The aim here is to find the pressure at which ScInN2 (I4_1/amd) attains a lattice parameter c of 8.8938 Å, to within 0.0090 Å. The answer comes from calculations with PBEsol, run in Quantum ESPRESSO. Within this study, a crystal can be computed at 0, 5, 10 and 15 GPa only.

Starting at 10 GPa gives a value of 8.9475 Å. It is well established that pressure usually shortens the lattice parameters. As the current result was too high, the setting 15 GPa was the sensible next choice, and it returned 8.8918 Å.

The result falls within the tolerance, which concludes the search. Interpolation suggests that the precise value of 8.8938 Å lies at around 14.82 GPa.